One by one, 8 crystals of space group I4/mmm are calculated with PBEsol in SIESTA, with the goal of finding a formation energy of -0.60 eV/atom within 0.04 eV/atom. Earlier calculations give the mean nearest-neighbour distance of each candidate, as listed in the following table.

| candidate | mean nearest-neighbour distance (Å) |
|---|---|
| GaO | 2.03 |
| Bi2SeO2 | 2.53 |
| LaCu2Si2 | 2.55 |
| In4Ag3 | 3.01 |
| Sn4PbSe5 | 2.99 |
| AgTeSe2 | 2.82 |
| NbGe2 | 2.76 |
| MoSi2 | 2.59 |

For crystals of space group I4/mmm, earlier results indicate that the formation energy is mostly higher where the mean nearest-neighbour distance is larger. This relation helps in choosing which candidate to try. A first calculation on AgTeSe2 yields -0.02 eV/atom. As the value is too high, the next candidate should have a smaller mean nearest-neighbour distance. For Bi2SeO2, with 2.53 Å, the calculation gives -1.10 eV/atom. Drawing a straight line through the two most recent results, the target corresponds to a mean nearest-neighbour distance of roughly 2.66 Å. Of the candidates left, MoSi2 (2.59 Å) is nearest, and its result is -0.60 eV/atom. The search thus ends with this crystal, which matches the target of -0.60 eV/atom within the tolerance. In total it took three runs.